# Which pressure gives AgPN2 (I-42d) the wanted lattice parameter c

The lattice parameter c of AgPN2 (I-42d) was to be brought to 7.2699 Å, within 0.0090 Å, by choosing the pressure. Each run used r2SCAN in the unnamed code. Runs were possible only at 0, 4, 8, 12 and 16 GPa.

A first calculation at 0 GPa returned 7.4470 Å. The value so far was too high. Since pressure usually shortens the lattice parameters, the next run used 8 GPa, which gave 7.3559 Å. A straight line through the last two runs reached the target at about 15.6 GPa. The nearest available setting, 16 GPa, gave 7.2720 Å. As this lay within the tolerance, the search stopped here, having used three runs.

All runs described above are listed below in the order in which they were made.

```
pressure (GPa)   c (Å)
0               7.4470
8               7.3559
16              7.2720
```